We sought the crystal among 11 films with (001) faces that contain germanium whose work function is 3.206 eV, within 0.020 eV. The work function was calculated for one candidate at a time with PBE in GPAW.

The mean nearest-neighbour distance of each candidate is known from earlier calculations and is listed below.

```
candidate         crystal structure                     film  mean nearest-neighbour distance (Å)
MnNi2Ge2(001)                  Cmcm                    9.9 Å                                 2.39
FeMoGe2(001)                   P2_1                    9.8 Å                                 2.40
W2MoSi4Ge2(001)                  C2                   13.4 Å                                 2.52
MnGaGe(001)                  P4/nmm                   17.6 Å                                 2.58
Ta3Si4Ge2(001)                 C222                   20.0 Å                                 2.58
Ni3Si2Ge(001)                     –   8 Å, Ge at the surface                                 2.30
Ta3Ga2Si3Ge(001)                  –  13 Å, Ga at the surface                                 2.62
HfVGe(001)                   I4/mmm                    7.2 Å                                 2.65
RuGe(001)                     P2_13                    4.9 Å                                 2.41
MoGe(001)                     P2_13                   10.0 Å                                 2.54
MoSiGe(001)                    Cmcm                    7.0 Å                                 2.57
```

The search is guided by a trend seen in earlier results for films with (001) faces that contain germanium. In these, a larger mean nearest-neighbour distance is mostly accompanied by a smaller work function. For the first candidate, Ta3Ga2Si3Ge(001), the work function came out as 4.075 eV. Since the value was above the target, we chose a crystal with a larger mean nearest-neighbour distance. The choice was HfVGe(001), at 2.65 Å, which gave 3.205 eV. It is therefore the crystal that was looked for. The search required two runs.